Among 14 crystals of three elements, one with a bulk modulus of 216.58 GPa within 10.00 GPa is sought. Candidates are calculated one after another using PET-OMAD-S in UPET.

Values of mean nearest-neighbour distance for the candidates, obtained in earlier calculations, are collected in the table below.

```
candidate	structure	mean nearest-neighbour distance (Å)
BaLiBi	P6_3/mmc	3.13
Y4AsP3	Pm-3m	2.82
NaNbO3	R3c	2.00
PbClF	P4/nmm	2.70
Sc3GaO	Pm-3m	2.33
Sc3RhRu2	P-3m1	2.74
Ni3IrSi8	Pm-3m	2.35
Sc2GeTe4	Cccm	2.89
LaYSe2	P4/mmm	2.93
ZrCO4	I4_1/amd	1.52
Ta3Nb4N7	C2/m	2.16
Ga7P3N4	R3m	2.06
TaW2N3	P-6m2	2.19
Al2AsP	R-3m	2.54
```

Among crystals of three elements, a larger mean nearest-neighbour distance has in earlier results mostly gone together with a lower bulk modulus, and the selection follows this relation.

For the first candidate, Sc2GeTe4, the calculation gives 47.69 GPa. The value lies below the target. The search therefore moves to Ga7P3N4, with a smaller mean nearest-neighbour distance of 2.06 Å, and obtains 116.01 GPa. A result below the target calls for a crystal with a smaller mean nearest-neighbour distance. The next candidate, ZrCO4 (1.52 Å), gives 214.74 GPa. This crystal is therefore the one sought, and the search ends.